# Target defect formation energy within point defects in crystals that contain molybdenum

Target: a defect formation energy of 5.63 eV within 0.10 eV, among 11 point defects in crystals that contain molybdenum. Each candidate is calculated in turn with PBE+D3(BJ) in GPAW 26.7.0. Below are the outward shifts of the neighbours of all candidates, as calculated earlier.

| candidate | crystal structure | defect | mean outward shift of neighbours (Å) |
|---|---|---|---|
| WMoTe2S2 | P3m1 | W vacancy, cell of 23 atoms | -0.03 |
| TaMoS4 | P-6m2 | Mo-on-Ta antisite, cell of 24 atoms | -0.03 |
| ReMo3S8 | Pmm2 | S-on-Mo antisite (site 3 of 3), cell of 24 atoms | 0.03 |
| NbWMo2S8 | P3m1 | Mo vacancy (site 2 of 2), cell of 35 atoms | 0.05 |
| Mo4Se7S | Pm | Se vacancy (site 2 of 7), cell of 23 atoms | -0.05 |
| Mo2Se3S | P-3m1 | S vacancy, cell of 35 atoms | 0.02 |
| MoSeS | P3m1 | Se vacancy (site 1 of 4), cell of 35 atoms | -0.03 |
| TaMoSe3S | P3m1 | Ta vacancy, cell of 23 atoms | -0.01 |
| WMoSe4 | P-6m2 | Se vacancy (next to 3 W), −1.6% biaxial strain in the (0001) plane, cell of 23 atoms | -0.08 |
| Mo2TeSe3 | Pmn2_1 | Se-on-Mo antisite (next to 6 Se), cell of 24 atoms | 0.20 |
| W2Mo2Se3S5 | Pm | S-on-Mo antisite (next to 5 S and 1 Se), cell of 24 atoms | 0.02 |

Previous results for point defects in crystals that contain molybdenum mostly pair a larger outward shift of the neighbours with a higher defect formation energy, and candidates are chosen accordingly.

The first candidate, the S vacancy in Mo2Se3S, gives 3.50 eV.

Below the target, so a larger outward shift of the neighbours is tried next. The Mo vacancy in NbWMo2S8, at 0.05 Å, gives 6.92 eV.

Linear estimate for outward shift of the neighbours: about 0.04 Å. Next the S-on-Mo antisite in ReMo3S8, the nearest remaining at 0.03 Å: 5.73 eV.

Match found after three runs: this crystal meets 5.63 eV within tolerance.